At what share of As replaced by P does GaAs (zinc blende) arrive at a longitudinal speed of sound of 5.487 km/s, give or take 0.060 km/s? The search below answers this with PBE+D3(BJ) calculations in GPAW. Runs are available at 0, 25, 50, 75 and 100 % and at no other settings.

The first run, at 0 %, gives 4.906 km/s.
The search began at the edge of the range, where the result turned out too low. That narrowed the options to settings on one side only, and the following run, with 50 %, gives 5.448 km/s.
This result is close enough to the target of 5.487 km/s, and the search stops.